It is to be determined at which pressure the effective hole mass of Tl6SiGeF14 (Cmmm) is 1.13 mₑ, with a tolerance of 0.01 mₑ. r2SCAN calculations in VASP are used for this. The choice of setting is confined to 1.5, 3, 4.5 and 6 GPa, as runs cannot be performed anywhere else.

A first run was made at 1.5 GPa, giving 1.17 mₑ. Since the first run, at an extreme setting, gave a value that was too high, the settings on one side only are left. The next run is made with 3 GPa, giving 1.12 mₑ. As the target is reached within the tolerance, the search is stopped. Two runs were made in all. The setting that would give exactly 1.13 mₑ is estimated at about 2.70 GPa by interpolation between the runs.